We look for the pressure at which Li2Se (antifluorite) has a volume per atom of 16.36 Å³. A deviation of up to 0.10 Å³ is accepted. The calculations use r2SCAN+D4 in VASP. Calculations are available only at 0, 1.5, 3 and 6 GPa.

The first setting tried is 0 GPa. The calculation gives 17.64 Å³. The current value is too high. From physics, pressure lowers the volume per atom. The search therefore moves to 1.5 GPa. This run gives 16.98 Å³.

Drawing a straight line through the last two results gives about 2.9 GPa for the target. The nearest setting available is 3 GPa. It yields 16.40 Å³. That meets the target of 16.36 Å³. No further runs are needed.

The table below lists all runs described above, in the order in which they were made.

\begin{tabular}{lr}
\hline
pressure (GPa) & volume per atom (Å³) \\
\hline
0 & 17.64 \\
1.5 & 16.98 \\
3 & 16.40 \\
\hline
\end{tabular}